# Finding the share of Ni replaced by Fe at which Ni (fcc) has the desired Poisson's ratio

The aim is to find the share of Ni replaced by Fe at which the Poisson's ratio of Ni (fcc) comes to 0.2525, within 0.0010. Calculations with PBEsol in VASP are used for this. Calculations are possible at 0, 25, 50, 75 and 100 % and at no other settings.

The initial run at 0 % gives a value of 0.2955. Since the first run was made at an extreme setting and returned a value that was too high, the search can continue in one direction only. The next run used 50 % and gave 0.2860. The last step went the right way but not far enough, so the next run is at 75 %. It gives 0.2551. Going further in the same direction, to 100 %, gives 0.2518. The result lies within the tolerance of the target value, so the search is complete after four runs.